For InHg (R-3m), we searched for the biaxial strain in the (0001) plane at which the volume per atom equals 27.85 Å³ to within 0.04 Å³, using PBE as implemented in CP2K 2026.2. The setting can take only the values 0, +1, +2 and +3 %, and no other values were available for the calculations.

We started at 0 %, which gives 27.52 Å³. At this point the value is too low. It is known that stretching a crystal usually gives it more volume. Following this, we chose +1 %, which gives 27.77 Å³. The last step went in the right direction but not far enough, so the next run goes further, to +2 %. It gives 27.99 Å³. The search ends without a setting that satisfies the tolerance. Although the target of 27.85 Å³ falls between the results at +1 % and +2 %, both miss it by more than the tolerance. The nearer result is that of +1 %, at 27.77 Å³, and interpolating linearly gives about +1.4 %.

The following table gives the complete list of runs, kept in the order in which they were done.

\begin{tabular}{lr}
\hline
strain (\%) & volume per atom (Å³) \\
\hline
0 & 27.52 \\
1 & 27.77 \\
2 & 27.99 \\
\hline
\end{tabular}